A series of PBEsol calculations in FLEUR was undertaken to establish the biaxial strain in the (001) plane at which the maximum atomic spin moment of MnFeNi2 (P4/mmm) lies within 0.010 μB of 2.673 μB. The runs are restricted to -3, -2, -1 and 0 %, and no other settings are available.

The initial run was made at -3 % and produced 2.543 μB. The starting setting was the most extreme one available. Its value fell short of the target. Settings on the far side do not exist, so the search moved the other way. With -2 %, the value is 2.601 μB.

On a straight-line estimate through the last two results, the target lies at about -0.8 %. The next run was therefore made at -1 %, the nearest possible setting, and gave 2.655 μB. The last step went in the right direction but not far enough, so the next run was made further on, at 0 %. It gave 2.706 μB. No setting meets the tolerance. The neighbouring settings -1 % and 0 % give results on either side of the target of 2.673 μB, but neither lies close enough to it. The closer of the two is -1 %, at 2.655 μB. Linear interpolation between the two results places the target at approximately -0.6 %.